The lattice parameter c of Ba2NbSbTe6 (P-3m1) was to be brought to 6.55 Å, within 0.02 Å, by choosing the pressure. Each run used PBEsol in GPAW. Runs were possible only at 0, 1, 2 and 3 GPa.

The first run, at 1 GPa, gave 6.64 Å. The last value came out too high. As pressure usually shortens the lattice parameters, the appropriate side was clear, and 3 GPa produced 6.49 Å.

The last two results, joined by a straight line, pointed to about 2.2 GPa. The nearest setting was 2 GPa, which gave 6.56 Å. This was within the tolerance, and the search for 6.55 Å ended after three runs.